### Locating the biaxial strain in the (100) plane that yields a desired volume per atom for TaNb5P6 (Amm2)

At which biaxial strain in the (100) plane does the volume per atom of TaNb5P6 (Amm2) reach 15.29 Å³, within 0.03 Å³? We answer this with PET-MAD-S 1.6 calculations in UPET 0.3.1. Only the settings -3, -2, -1 and 0 % are admissible for the calculations.

A first calculation at 0 % returns 15.93 Å³.

The value obtained so far is too high. It is known that stretching a crystal usually gives it more volume, so the search moves to -2 % and obtains 15.52 Å³.

Linear estimation from the two latest runs gives about -3.1 %. The nearest available setting is -3 %, which returns 15.31 Å³.

The search is complete after three runs, since this value matches the target within the tolerance.

For reference, each run is listed below in order of execution.

\begin{tabular}{lr}
\hline
strain (\%) & volume per atom (Å³) \\
\hline
0 & 15.93 \\
-2 & 15.52 \\
-3 & 15.31 \\
\hline
\end{tabular}